At which biaxial strain in the (0001) plane does the strain normal to the plane of Ta4Nb3C7 (R3m) reach 0.69 %, within 0.10 %? Calculations with PBEsol in VASP are used to find out. Runs can be performed at -2, -1, +1 and +2 % and at no other settings.

At +2 %, the starting point, the result is −1.45 %. So far the result is too low. It is known that a crystal that is stretched in a plane usually gets thinner across it. The search therefore moves to +1 %, which gives −0.72 %.

By a linear estimate from the two most recent runs, the target lies at about −0.9 %. At −1 %, the nearest available setting, the result is 0.73 %. The search ends here, after three runs. The result is within the tolerance.